Finding the biaxial strain in the (001) plane that gives TiO2 (Pbca) a chosen volume per atom

The question is which biaxial strain in the (001) plane gives TiO2 (Pbca) a volume per atom of 10.70 Å³, with a tolerance of 0.02 Å³. Runs with PBEsol in GPAW 26.7.0 settle it. The calculations cover only the settings -1.2, 0, +1.2 and +2.4 %.

We begin at -1.2 % and obtain 10.57 Å³. The value so far is too low. Since stretching a crystal usually gives it more volume, the next run moves to +1.2 %, which gives 10.82 Å³. From a linear estimate through the last two points, the target lies at about 0.0 %. At 0 %, the closest available setting, the calculation gives 10.70 Å³. With this value inside the tolerance, the search stops. It takes three runs in all.

For reference, the next table gathers all of these runs in the sequence in which they were performed.

```
strain (%)  volume per atom (Å³)
-1.2                       10.57
1.2                        10.82
0                          10.70
```